### Volume per atom of Mn2Al (I4/mmm) as a function of share of Mn replaced by Re

This section searches for the share of Mn replaced by Re that gives Mn2Al (I4/mmm) a volume per atom of 12.8 Å³, with a tolerance of 0.1 Å³. All runs use r2SCAN, as implemented in the unnamed plane-wave code. The available settings are limited to 0, 25, 50, 75 and 100 %.

The first run, at 75 %, gives 13.6 Å³. The value is above the target. Since a single run gives no direction, a second run follows at 100 %, with 14.2 Å³. From a linear estimate through the last two points, the target lies at about 42 %. The run at the nearest available setting, 50 %, gives 12.8 Å³. With this result inside the tolerance, the search is complete after three runs.